## Al4PN3 (Pm): finding the share of Al replaced by Ga that gives the wanted formation energy

At what share of Al replaced by Ga does the formation energy of Al4PN3 (Pm) reach -0.877 eV/atom, within 0.040 eV/atom? We answer this with PBEsol calculations in CP2K. Pick from 0, 25, 50, 75 and 100 %. Those are the only settings we can run.

We start at 100 %. The result is -0.345 eV/atom.

Since the first setting was at the end of the list and gave a value that is too high, the remaining settings all lie on one side. We take 75 %. The result is -0.491 eV/atom.

Draw a straight line through the last two results. It hits the target near 9 %. We run at 0 %, the closest setting we have, and get -1.053 eV/atom.

The linear estimate from the last two runs is about 23 %. The nearest setting is 25 %. There we get -0.874 eV/atom.

This is close enough to the target of -0.877 eV/atom, and we stop after four runs.